The task is to pick out, among 14 crystals of space group Pm that contain sulfur, one with a bulk modulus of 27.6 GPa, within 2.0 GPa. Each candidate is calculated in turn with SevenNet-l3i5+D3(BJ) in SevenNet. What earlier calculations tell us about the formation energy of the candidates is summarised in this table.

<table>
<tr><th>candidate</th><th>formation energy (eV/atom)</th></tr>
<tr><td>PtSnSe2S2</td><td>-0.4253</td></tr>
<tr><td>Sn4SeS7</td><td>-0.5141</td></tr>
<tr><td>GaInSeS</td><td>-0.5785</td></tr>
<tr><td>Mo4TeSe6S</td><td>-0.6663</td></tr>
<tr><td>Bi4Te2Se3S</td><td>-0.3265</td></tr>
<tr><td>WMo3Te2S6</td><td>-0.7723</td></tr>
<tr><td>Ag2C2SN2O</td><td>0.0079</td></tr>
<tr><td>Ga8Te3Se3S2</td><td>-0.4871</td></tr>
<tr><td>Bi4Se5S</td><td>-0.4113</td></tr>
<tr><td>ZrHfSe3S</td><td>-1.4096</td></tr>
<tr><td>WMo3S8</td><td>-1.0054</td></tr>
<tr><td>TiPtSe2S2</td><td>-0.8292</td></tr>
<tr><td>ScTaS6</td><td>-1.1338</td></tr>
<tr><td>InBi2SbTe4S2</td><td>-0.3316</td></tr>
</table>

For crystals of space group Pm that contain sulfur, previous calculations show that those with a higher formation energy usually have a lower bulk modulus, and the search makes use of this trend. To start with, TiPtSe2S2 is calculated and gives 55.8 GPa. Since the value is above the target, the search moves to a crystal with a higher formation energy, namely Ag2C2SN2O (0.0079 eV/atom), which gives 15.9 GPa. A straight line through the last two results puts the target at a formation energy of about -0.2376 eV/atom. Of the crystals left, Bi4Te2Se3S comes closest with -0.3265 eV/atom, and it gives 27.4 GPa. With that, the target of 27.6 GPa is met within the tolerance, and the search has found its crystal after three runs.